# Finding the pressure that gives SiSn (I-4m2) a wanted lattice parameter a

For SiSn (I-4m2), we look for the pressure that brings the lattice parameter a to 5.2099 Å, within 0.0050 Å. Each setting is calculated with r2SCAN, using VASP 6.6.1. Possible runs are restricted to the settings 0, 2, 4 and 6 GPa.

We start at 0 GPa and obtain 5.3187 Å. Current value: too high. Because pressure usually shortens the lattice parameters, the search moves toward 4 GPa. Result: 5.2446 Å. A straight line through the last two runs reaches the target at about 5.9 GPa. The nearest available setting is 6 GPa, which gives 5.2123 Å. Since this lies within the tolerance, the setting is accepted and the search ends.